### Which value of the thickness of a film with (11-20) faces gives CuCl (wurtzite) the required mean nearest-neighbour distance

In this exercise we ask at which thickness of a film with (11-20) faces the mean nearest-neighbour distance of CuCl (wurtzite) reaches 2.2462 Å, within 0.0020 Å. We answer it with PBEsol calculations in GPAW. For this exercise, a calculation can be done at 3.7, 5.6, 7.4 and 9.3 Å, but not in between or beyond these values.

Our first try is at 3.7 Å, and it comes out at 2.2015 Å. We began at one end of the range and got a value below the target. The search can only continue in one direction now. Trying 5.6 Å gives 2.2329 Å. The last step went the right way but not far enough, so we go further to 7.4 Å. This gives 2.2337 Å. That step helped but fell short. Going on to 9.3 Å gives 2.2470 Å. That is close enough to the target of 2.2462 Å, and we can stop.